### Finding the share of Sc replaced by Y at which Sc3Al (P6_3/mmc) reaches the wanted lattice parameter a

For Sc3Al (P6_3/mmc), the aim is to find the share of Sc replaced by Y at which the lattice parameter a becomes 6.42 Å, within 0.01 Å. This was done with r2SCAN, using VASP 6.6.1. Keep in mind that we can run it at 0, 5.56, 8.33 and 16.67 %, and at no other setting.

The first run, at 0 %, gave 6.31 Å.

Next comes 8.33 %, with a result of 6.37 Å. The reason for this choice is that the first run, at an end of the available settings, gave a value that was too low, which leaves only one side open.

The linear estimate from the two latest runs is about 15.3 %. At 16.67 %, the nearest setting available, the result was 6.42 Å.

This result is close enough to 6.42 Å, so no further runs are needed. The search took three runs in total.